The question is at what pressure the volume per atom of LuHfAlO5 (Amm2) equals 13.060 Å³, give or take 0.020 Å³. Each run is a MACE-MPA-0 calculation in MACE. The available settings are 0, 2, 4 and 6 GPa, and no others.

Run one is at 6 GPa and yields 12.752 Å³.

We are too low at the moment. Since pressure lowers the volume per atom, 2 GPa is the sensible next step. It comes out at 13.062 Å³. Good enough. The search is finished.